# Finding a crystal with a given shear modulus among crystals that contain sulfur

We are looking for a crystal among 8 crystals that contain sulfur whose shear modulus is 15 GPa to within 1 GPa. The shear modulus is calculated for one candidate after another, using MACE-MPA-0 in MACE 0.3.16. Earlier calculations already give the volume per atom of each candidate, as listed in the following table.

```
candidate	structure	volume per atom (Å³)
Zn3TeSeS	P3m1	24.485
TaAu3S4	P-43m	25.375
Cd6SeS5	Cm	26.932
Sn4S7O	R3m	22.957
BaSc2ZrS4	C2/m	22.302
Zn3HgTeS3	Cm	23.934
ZnHg3Se2S2	Cm	27.157
Hg2SeS	P3m1	29.065
```

A useful guide here comes from earlier results for crystals that contain sulfur. In these, a larger volume per atom is mostly found together with a lower shear modulus, and we chose candidates accordingly.

Our first choice is Sn4S7O, with a calculated shear modulus of 27 GPa. That lies above the target, so we move to Cd6SeS5, which has a larger volume per atom of 26.932 Å³. The calculation gives 15 GPa. With this result the crystal meets the requirement, and the search stops.